For CoRuSi4 (R-3m), the aim is a lattice parameter c of 39.7502 Å, within 0.0400 Å, and the pressure needed for it is sought through calculations with PBE in SIESTA. Runs could be performed at 0, 4, 8 and 16 GPa and at no other settings.

The first run, at 0 GPa, gives 40.2248 Å. Here the value was too high, and pressure usually shortens the lattice parameters. The next setting chosen on that basis was 4 GPa, giving 39.9668 Å. By a linear estimate from the last two runs, the target lies at about 7.4 GPa. At 8 GPa, the nearest setting available, the value is 39.7253 Å. That result is within the tolerance, and no further runs were needed.